We seek the biaxial strain in the (001) plane at which ZrBrN (Pmmn) has a minimum direct gap of 1.73 eV (tolerance 0.02 eV). The minimum direct gap is calculated with PBE+D3(BJ), using VASP 6.6.1. Restrict the search to -1.6, -0.8, 0, +0.8 and +1.6 %, since these are the only settings at which runs can be carried out.

The first run, at 0 %, gives 1.81 eV. Since the result exceeds the target and one run gives no direction, we next try +1.6 % and obtain 1.66 eV.

Linearly, the target would lie at about +0.85 %. The closest setting available is +0.8 %. It gives 1.73 eV. That is close enough to the target, so we stop here.